The task is to find the pressure that brings the lattice parameter c of MgPbS2 (R3m) to 22.71 Å, within 0.01 Å, using LDA in SIESTA 5.4.2. Here the choice is fixed in advance: a run is possible at 0, 1.5, 3 and 6 GPa and at no other setting.

The first run, at 0 GPa, gives 22.98 Å. So far the result is too high. We know that pressure usually shortens the lattice parameters. That points us to 3 GPa, which comes out at 22.78 Å.

That went the right way but not far enough, so we go on to 6 GPa, which gives 22.71 Å. Here the result is inside the tolerance, and the search is done after three runs.